### Finding the share of Ni replaced by Pd that gives ZrNiSn (half-Heusler) the wanted density

The aim is to find the share of Ni replaced by Pd at which ZrNiSn (half-Heusler) has a density of 8.192 g/cm³, to within 0.020 g/cm³. Each run uses r2SCAN in the unnamed code. Results can be obtained at 0, 25, 50, 75 and 100 %, but not at intermediate settings.

The first run, at 25 %, gives 7.898 g/cm³. The result lies below the target. To learn which way to move, a second run is made at 75 %. It gives 8.085 g/cm³.

The direction was right and the step too short. At 100 %, further on, the value is 8.178 g/cm³. This is within the tolerance, and the search ends.